The mean nearest-neighbour distance of Ca2SbPO6 (Fm-3m) as a function of pressure

Using MACE 0.3.16 with MACE-MPA-0, we search for the pressure giving Ca2SbPO6 (Fm-3m) a mean nearest-neighbour distance of 1.966 Å, within 0.002 Å. The available settings are 0, 4, 8 and 12 GPa, and runs are limited to these.

Starting at 0 GPa, the calculation yields 1.996 Å. It is known that pressure usually brings the atoms closer together. As the current value is too high, the search moves to 8 GPa and obtains 1.965 Å. Since this falls within the tolerance, no further run is needed.